The target is a density of 4.8 g/cm³, within 0.2 g/cm³, among 13 crystals of space group Cmmm. Each candidate is calculated separately with r2SCAN in VASP.

The candidates and their known mean atomic mass are as follows:

```
candidate   mean atomic mass (u)
TiNbGe2                    71.51
NbAl                       59.94
InCu2Sn                    90.16
Mg6Te5Se                   71.90
NbMo3                      95.19
ZrSi                       59.65
YAlIn2N4                   50.19
TaNbW4                    168.20
Lu2CoRu5B4                 79.79
Sc3GaN4                    32.58
AlInFe4B4                  40.84
MoPbS4                     71.90
Zr2VWO8                    45.44
```

In earlier results for crystals of space group Cmmm, mean atomic mass and density mostly rise together, a higher mean atomic mass coming with a higher density. The next candidate is chosen accordingly.

First comes TaNbW4, which gives 16.9 g/cm³. This is above the target. A candidate with a lower mean atomic mass should help, and Zr2VWO8 has one, at 45.44 u. Its result is 6.2 g/cm³. This is more than the target, which points toward a lower mean atomic mass. Sc3GaN4, with 32.58 u, gives 4.9 g/cm³. This crystal is the one looked for, found after three runs.